The target is a shear modulus of 94.33 GPa, within 2.00 GPa. The candidates are 8 crystals that contain gallium. One candidate at a time is calculated with PET-MAD-S 1.6+D3(BJ) in UPET 0.3.1. Each candidate has a volume per atom from earlier calculations. These values are collected in the table.

| candidate | structure | volume per atom (Å³) |
|---|---|---|
| AlGa2B3P6 | Cm | 15.56 |
| Ga2SeS | P-3m1 | 22.85 |
| AlGa2As3 | I-4m2 | 22.50 |
| GaIn3Se2S2 | P3m1 | 26.54 |
| Al3GaIn2N6 | P31m | 12.06 |
| AlGa2InSe4 | P3m1 | 25.54 |
| Al3GaBiAs3 | R3m | 24.63 |
| Ga6SbAsP4 | Pm | 21.59 |

Among crystals that contain gallium, a larger volume per atom mostly goes with a lower shear modulus. This rule comes from earlier results. It is used to pick the next candidate.

First, GaIn3Se2S2 is calculated. It gives 17.21 GPa.

The result falls short. Next comes Al3GaIn2N6, with a smaller volume per atom of 12.06 Å³. The calculation gives 93.79 GPa.

The calculation for Al3GaIn2N6 gives 93.79 GPa. That meets the target of 94.33 GPa. The search took two runs.